# Finding a crystal with a chosen net spin moment per atom among crystals that contain oxygen

Among 14 crystals that contain oxygen, I looked for one with a net spin moment per atom of 0.33 μB, within 0.05 μB. I calculated the net spin moment per atom with r2SCAN+D3(BJ) in VASP 6.6.1, one candidate at a time. Each candidate's mean nearest-neighbour distance is known from earlier calculations and is given in the following table.

| candidate | mean nearest-neighbour distance (Å) |
|---|---|
| CuGeH12N2O6 (P-1) | 1.08 |
| CuSnH12N2O6 (P-1) | 1.09 |
| Ca2FeClO3 (P4/nmm) | 2.18 |
| MnH4Cl2O2 (C2/m) | 1.37 |
| CuSnO3 (Pmma) | 2.01 |
| Gd2CuO4 (I4/mmm) | 2.13 |
| Nd2SeO2 (P-3m1) | 2.48 |
| MnC2O6 (P2_1/c) | 1.35 |
| CuSiO3 (Pmma) | 1.68 |
| CuGeO3 (Pmma) | 1.79 |
| CuAs2O4 (P4_2/mbc) | 1.81 |
| CoO2 (CdI2 type) | 1.86 |
| CuSiH12N2O6 (P-1) | 1.08 |
| MoO2 (fluorite) | 2.13 |

I chose candidates using a trend from earlier results for crystals that contain oxygen. Within this group, a larger mean nearest-neighbour distance is mostly accompanied by a larger net spin moment per atom. For the first candidate, Ca2FeClO3, I obtained 0.68 μB. The result was above the target, so the next run was CoO2, with its smaller mean nearest-neighbour distance of 1.86 Å. It gave 0.33 μB. That matches the target of 0.33 μB within the tolerance, which makes this crystal the one sought. The search took two runs.